This search varies the strain along [100] under uniaxial stress for NaLuC4 (Cm). The target effective electron mass is 0.77 mₑ, within 0.01 mₑ. Each run is a calculation with PBEsol in VASP 6.6.1. Only the settings -2, -1, 0, +1 and +2 % can be computed.

Run 1 is at 0 %. It gives 0.85 mₑ. The result lies above the target. A second run at −1 % is needed to find the direction. It gives 0.80 mₑ. Drawing a straight line through the last two results points to about −1.6 %. The next run is at −2 %, the nearest possible. It gives 0.77 mₑ. This lies within the tolerance. The search is complete after three runs.